We ask which of 14 crystals of three elements has a minimum direct gap of 1.031 eV, within 0.200 eV. The minimum direct gap is calculated with TASK in GPAW, one candidate at a time. Structural relaxation had been carried out beforehand with HSE06, and these structures were used without change. We start from the mean atomic mass of the candidates, which is known and listed here.

| candidate | structure | mean atomic mass (u) |
|---|---|---|
| GaAgTe2 | I-42d | 108 |
| GaCuSe2 | I-42d | 73 |
| Si3Ge3N8 | R3 | 30 |
| ZnGeO3 | R-3 | 37 |
| SrCaO2 | R-3m | 40 |
| TiZnO3 | I4/mcm | 32 |
| BaCu2O2 | I4_1/amd | 59 |
| YInS2 | R3m | 67 |
| NbInO4 | P2/c | 45 |
| LiTaO3 | R3c | 47 |
| NaAsSe2 | R3m | 64 |
| NbTlO4 | P2/c | 60 |
| SrCaF4 | P4/mmm | 34 |
| LiAsSe2 | R3m | 60 |

Within crystals of three elements, earlier results link a higher mean atomic mass to a smaller minimum direct gap in most cases, which offers a guide for the search. Starting with LiAsSe2, we obtain a minimum direct gap of 1.735 eV. As the value is too high, the next candidate should have a higher mean atomic mass. For YInS2, with 67 u, the calculation gives 2.899 eV. For YInS2, the value moved the wrong way despite its mean atomic mass, which shows that other factors play a part. The search goes on. Since the value is too high, we move to a crystal with a higher mean atomic mass, namely GaCuSe2 at 73 u. Its result is 1.014 eV. That crystal meets the target within the tolerance, so the search concludes here, having taken three runs.